Among 12 crystals that contain hafnium, the crystal with a formation energy of -2.6075 eV/atom, within 0.0900 eV/atom, was searched for by calculating candidates individually with PBE in VASP. The table below gives the mean nearest-neighbour distance of every candidate as known from previous calculations.

```
candidate           structure  mean nearest-neighbour distance (Å)
HfSnO3       cubic perovskite                                 2.24
HfWC                     P3m1                                 2.19
ZrHfMn                   Imma                                 2.71
HfAl2PbO6              P4/mmm                                 2.00
HfSnTe2Se2                 C2                                 2.62
Hf4Ni4SiGe3             P-43m                                 2.52
HfCrC2                   R-3m                                 2.16
HfTa2N3                 P-3m1                                 2.22
HfTa3C2O2                P3m1                                 2.26
HfMoN2                   Imm2                                 2.21
HfZnIn2O6               P-6m2                                 2.07
Mg2HfGeO6                  R3                                 1.98
```

For crystals that contain hafnium, previous calculations indicate that those with a larger mean nearest-neighbour distance mostly also have a higher formation energy, and the next candidate was chosen on this basis.

1. For the first candidate, HfSnO3, the calculation gave -2.4487 eV/atom.
2. Since the value was too high, HfWC was calculated next, its mean nearest-neighbour distance of 2.19 Å being smaller. The result was -0.4508 eV/atom.
3. The calculation for HfWC moved the result in the wrong direction, showing that other factors besides the mean nearest-neighbour distance play a part. The search went on. To lower the value, a candidate with a smaller mean nearest-neighbour distance was selected. HfAl2PbO6, with 2.00 Å, gave -2.4873 eV/atom.
4. Linear estimation from the two most recent results points to a mean nearest-neighbour distance of about 1.99 Å. Among the remaining crystals, Mg2HfGeO6, with 1.98 Å, is closest and gave -2.6357 eV/atom.

As the value lies within the tolerance, this is the crystal sought, found after four runs.